The strain along [100] under uniaxial stress that brings the transverse strain of Y4AlPd4Bi (P4/m) to 0.6 % ± 0.1 % is sought, using MACE-MPA-0 in MACE 0.3.16. The answer must come from runs at -3, -1.5, +1.5 and +3 %, since these are the only settings that can be computed.

The search begins at +1.5 %, with a result of -0.6 %.

The value is too low. Since a crystal that is stretched in one direction usually shrinks across it, the next run uses -1.5 %, which gives 0.6 %.

That meets the target within the tolerance. The search stops here after two runs.